Among 13 crystals of space group P-42m, I looked for one with a lattice parameter a of 5.0400 Å, within 0.0700 Å. I calculated the lattice parameter a with PBEsol in SIESTA, one candidate at a time. I already had the mean atomic mass of each candidate. The list follows.

| candidate | mean atomic mass (u) |
|---|---|
| HfTi3O8 | 37.51 |
| Ga4SbAs2P | 72.68 |
| Mg3Cd3Sb4 | 89.72 |
| Mg3Cd3P4 | 53.40 |
| Si6GeSn | 44.98 |
| AlGa2InAs4 | 72.62 |
| Al2GaInN4 | 36.82 |
| Al2InBN4 | 29.45 |
| Zn2CdHgS4 | 71.50 |
| Mg3Cd3As4 | 70.98 |
| HfGe3O8 | 43.70 |
| Li2VCuS4 | 32.08 |
| Si14GePb | 42.06 |

For crystals of space group P-42m, the earlier data suggest a pattern: the mean atomic mass and the lattice parameter a mostly rise together. So when I needed a larger lattice parameter a, I looked at candidates with a higher mean atomic mass.

1. I started with Si14GePb, whose lattice parameter a came out as 5.5499 Å.
2. The result was above the target, so the next run was Al2InBN4, with its lower mean atomic mass of 29.45 u. It gave 4.3909 Å.
3. A linear estimate from the last two results points to a mean atomic mass of about 36.51 u. Among those left, Al2GaInN4 with 36.82 u comes closest, and its result was 4.5765 Å.
4. Too low. I picked HfTi3O8 next, with a higher mean atomic mass of 37.51 u, and obtained 4.8394 Å.

After four runs, I stopped the search without a match. Judging from the results so far and the rule that guided the search, the wanted crystal should have a mean atomic mass between 37.51 u and 42.06 u, but none of the untried candidates lies in that range. The closest result was that of HfTi3O8, at 4.8394 Å.